The question is at which biaxial strain in the (001) plane the minimum direct gap of AlGaCu2O4 (C2/m) reaches 1.455 eV, within 0.007 eV. Calculations with PBE+D3(BJ) in CP2K 2026.2 answer it. The crystal structures had been relaxed beforehand with PBE. Calculations are available only at -1.5, -1, -0.5 and 0 %, so the answer must be chosen from these settings.

At 0 %, the starting point, the result is 1.314 eV. The value from the first run, made at a limiting setting, falls below the target. The search therefore continues on the only side left, where -1 % gives 1.406 eV. A straight line through the two latest results gives about -1.53 % for the target. The nearest available setting, -1.5 %, yields 1.450 eV. The target of 1.455 eV is thereby reached within the tolerance, after three runs in total.